Here it is shown how the pressure can be found at which the volume per atom of Hf3C2 (P6_3/mmc) equals 14.76 Å³ to within 0.03 Å³. Each run is a calculation with PBEsol in GPAW. For this question, the settings at which runs can be carried out are 0, 1.5, 3 and 6 GPa, and no others.

First, the calculation is run at 3 GPa, giving 14.64 Å³. The result obtained so far is too low. This can be corrected by using the fact that pressure lowers the volume per atom. On that basis 1.5 GPa is chosen, giving 14.78 Å³.

The difference from the target, 14.76 Å³, is now within the tolerance, so the search can be ended. When the results of the runs are interpolated, a setting of about 1.71 GPa is found for exactly 14.76 Å³.